The aim is to find the pressure at which the mean nearest-neighbour distance of CdSe (zinc blende) reaches 2.647 Å, to within 0.006 Å. This is answered with PBE calculations in GPAW. The set of permitted settings is limited to 0, 2, 4, 6 and 8 GPa, and any run must use one of these.

The first run, at 0 GPa, gives 2.679 Å.

It is known that pressure usually brings the atoms closer together. With the present value too high, the search therefore moves to 2 GPa, which returns 2.643 Å. The result is within tolerance, which concludes the search.